Using PBE in VASP, we calculate the maximum zone-centre phonon frequency without LO shift of 11 crystals of space group Amm2 in sequence until one reaches 569.50 cm⁻¹ within 20.00 cm⁻¹.

The table lists the mean nearest-neighbour distance for every candidate, taken from previous calculations.

| candidate | mean nearest-neighbour distance (Å) |
|---|---|
| BaCaTi2O6 | 2.0263 |
| SiGe7 | 2.4585 |
| CsNbO3 | 2.0917 |
| Ca2AgSi | 2.9259 |
| CaZn3Te4 | 2.7180 |
| WMoO6 | 1.7989 |
| Ca2ZrTiO6 | 2.0037 |
| CaZn3Se4 | 2.5173 |
| BaZr2SnO6 | 2.1497 |
| SrCaTi2O6 | 2.0284 |
| ScNbSn2O6 | 2.0000 |

Among crystals of space group Amm2, previous calculations indicate that those with a larger mean nearest-neighbour distance tend to have a lower maximum zone-centre phonon frequency without LO shift. The search uses this trend.

First, CsNbO3 is calculated, yielding 851.39 cm⁻¹. Since the value lies above the target, we choose SiGe7, a crystal with a larger mean nearest-neighbour distance (2.4585 Å). It returns 363.34 cm⁻¹. Since the value lies below the target, we choose BaZr2SnO6, a crystal with a smaller mean nearest-neighbour distance (2.1497 Å). It returns 686.14 cm⁻¹. Outcome of the search: no match. The guiding rule and the data so far call for a mean nearest-neighbour distance between 2.1497 Å and 2.4585 Å. No untried candidate lies in this window. Across three runs, the closest value, 686.14 cm⁻¹, was obtained for BaZr2SnO6.